Lattice parameter b of Sc3BN4 (Pm) as a function of pressure

We search for the pressure that brings the lattice parameter b of Sc3BN4 (Pm) to 3.568 Å ± 0.010 Å, using PBEsol in GPAW 26.7.0. Only 0, 3, 6 and 9 GPa can be used as settings for the runs.

The search begins at 0 GPa, with a result of 3.637 Å.

The search moves to 3 GPa, because the value is too high and pressure usually shortens the lattice parameters. The result there is 3.564 Å.

With the result this close to 3.568 Å, within the tolerance, no further runs are needed. The search took two runs.